# Which biaxial strain in the (001) plane gives the wanted volume per atom for BeSO4 (I-4)

The task is to find the biaxial strain in the (001) plane at which the volume per atom of BeSO4 (I-4) reaches 12.048 Å³, within 0.040 Å³. Calculations with PET-MAD-S 1.6 in UPET answer it. The search is limited to -2.4, -1.2, 0, +1.2 and +2.4 %. Runs cannot be made at any other setting.

At 0 %, the first calculation gives 11.648 Å³. So far the result is too low. Since stretching a crystal usually gives it more volume, the search moves to +1.2 %. That run gives 11.850 Å³.

A linear estimate from the last two runs points to about +2.4 %. The closest setting that can be used is +2.4 %. The result there is 12.051 Å³. The result meets the target of 12.048 Å³ within the tolerance. The search stops after three runs.